## Finding a crystal with a set longitudinal speed of sound among crystals of three elements

We are looking among 15 crystals of three elements for one with a longitudinal speed of sound of 3.45 km/s, to within 0.20 km/s. Each candidate is calculated separately with PET-OMAD-S in UPET.

The table below lists the mean nearest-neighbour distance of each candidate, taken from earlier calculations.

```
candidate  structure  mean nearest-neighbour distance (Å)
BaCd3F8        Pm-3m                                2.390
La3GeI5          P-1                                3.025
Ga3AlN4           Pm                                1.919
ScNbO4          P2/c                                1.942
Si2Ge3C           Cm                                2.119
Cu6AuPt        Fm-3m                                2.607
In2PBr        Pmn2_1                                2.638
Ta5NbN3           Cm                                2.136
RbW2O6         Fm-3m                                2.032
BaMgAl3        I-4m2                                2.874
Rb4ClF3        Pm-3m                                2.979
AlIn2As3        Imm2                                2.517
CsLuS2          R-3m                                2.880
NbAl2W5        P-4m2                                2.560
ZrGeO4          Cmmm                                1.939
```

To pick candidates we lean on earlier results for crystals of three elements: those with a larger mean nearest-neighbour distance mostly have a lower longitudinal speed of sound. First up is BaMgAl3, with a result of 5.16 km/s. That is too high, so next we take a crystal with a larger mean nearest-neighbour distance: La3GeI5, whose mean nearest-neighbour distance is 3.025 Å. It gives 2.00 km/s. A linear estimate from the last two results points to a mean nearest-neighbour distance of about 2.956 Å. The closest remaining candidate is Rb4ClF3, at 2.979 Å. It gives 3.43 km/s. That is close enough to 3.45 km/s, and this crystal is the one we were after.